This entry tracks a search for the biaxial strain in its plane that brings the electron affinity of Bi4Te3Se3 (single layer) to 4.98 eV, within 0.02 eV, using PBE calculations in GPAW. Bear in mind that we can only look at 0, +0.75, +1.5 and +2.25 %, since those are the settings for which runs can be done here.

Starting from 0 %, the first result is 4.77 eV. The first run sat at one end of the available settings and its value came out too low. That leaves only the settings on one side, so the next run uses +0.75 %, which gives 4.88 eV. A straight-line estimate through the last two runs lands at about +1.43 %. Since +1.5 % is the nearest available setting, that was run next, giving 4.98 eV. That is close enough to the target of 4.98 eV, and the search ends.